Which of the 14 crystals that contain potassium reaches a density of 4.0 g/cm³, within 0.2 g/cm³? We answer this by calculating candidates one at a time with PBE in the unnamed code. The following table lists the mean atomic mass of each candidate, known before the search.

| candidate | structure | mean atomic mass (u) |
|---|---|---|
| KRu2 | CdI2 type | 80.4 |
| KZr2 | cubic Laves | 73.8 |
| K2Be2Pt | P4mm | 58.3 |
| KTaO3 | cubic perovskite | 53.6 |
| KF | rock salt | 29.0 |
| KMgF3 | cubic perovskite | 24.1 |
| KHfO2 | Pmmm | 62.4 |
| KI2 | P6/mmm | 97.6 |
| KI | P2_13 | 83.0 |
| KNa | Pmma | 31.0 |
| K3TaO3 | P4mm | 49.5 |
| K2PtC2 | P-3m1 | 59.5 |
| KCl | CsCl type | 37.3 |
| KNb2W2 | P4mm | 118.5 |

For crystals that contain potassium, previous results suggest that the mean atomic mass and the density tend to rise together: a higher mean atomic mass mostly means a higher density. The search makes use of this.

The search begins with KHfO2, with a density of 6.1 g/cm³. Too high. We therefore moved to a lower mean atomic mass and took KCl, with 37.3 u. It yields 2.2 g/cm³. The last two results define a straight line that reaches the target at a mean atomic mass of about 48.9 u. Among those left, K3TaO3 is closest (49.5 u), and its result is 2.8 g/cm³. This falls short of the target. A candidate with a higher mean atomic mass is needed, and K2PtC2, with a mean atomic mass of 59.5 u, gives 4.0 g/cm³. That matches the target of 4.0 g/cm³ within the tolerance, and the search ends after four runs.